Which of the crystals of space group C2/m reaches the wanted formation energy

This search goes through 11 crystals of space group C2/m until one reaches a formation energy of -2.5811 eV/atom within 0.1000 eV/atom. Calculations use PBE in GPAW 26.7.0, one candidate at a time. The mean atomic mass is available for each candidate beforehand:

| candidate | mean atomic mass (u) |
|---|---|
| Au2PdPt12 | 189.4 |
| GeSnSb4Te8 | 121.4 |
| YScSi2O7 | 27.5 |
| HfSi3O8 | 32.6 |
| Ni4Pt3 | 117.1 |
| Ta2NbC3 | 81.8 |
| Al4Cu | 34.3 |
| Ni2WMo2 | 98.6 |
| Ni2Cu5 | 62.2 |
| Ge3Sn | 84.1 |
| Ga2In3 | 96.8 |

In earlier results for crystals of space group C2/m, the formation energy is mostly higher where the mean atomic mass is higher. The search relies on this within these crystals. The search begins with Ta2NbC3, whose formation energy is -0.6546 eV/atom. Since the value is too high, we choose HfSi3O8, whose mean atomic mass is lower at 32.6 u. The result is -2.6282 eV/atom. The search therefore ends here, with this crystal as the one sought.